Calculations in VASP with PBEsol are used here. They should find the strain along [0001] under uniaxial stress at which MgZnSe2 (R3m) reaches a mean nearest-neighbour distance of 2.480 Å, within 0.001 Å. We may pick from -1.5, 0, +1.5 and +3 %. No other setting can be run.

The first run, at 0 %, gives 2.473 Å. We know that stretching a crystal usually moves its atoms apart. The current value is too low. This points to +3 % as the next setting. The result is 2.489 Å.

Draw a straight line through the last two results. It hits the target at about +1.3 %. We run the nearest setting, +1.5 %, and get 2.481 Å. This is within the tolerance. The search ends.